## Ge3N4 (P6_3/m): finding the right strain along [1-100] under uniaxial stress for a target band gap

We want the band gap of Ge3N4 (P6_3/m) at 3.70 eV, within 0.01 eV, and need the strain along [1-100] under uniaxial stress that gets us there. Method: HSE06@PBE, program: GPAW. The structures used here were relaxed with PBEsol first. The available settings are limited to -2.25, -1.5, -0.75 and 0 %, and the answer must be sought among these.

First run at 0 %: 3.63 eV. Since the first run already used an extreme setting and its value was too low, the search can only move one way. -1.5 % is next and gives 3.70 eV. This falls within the tolerance of the target, and the search ends after two runs.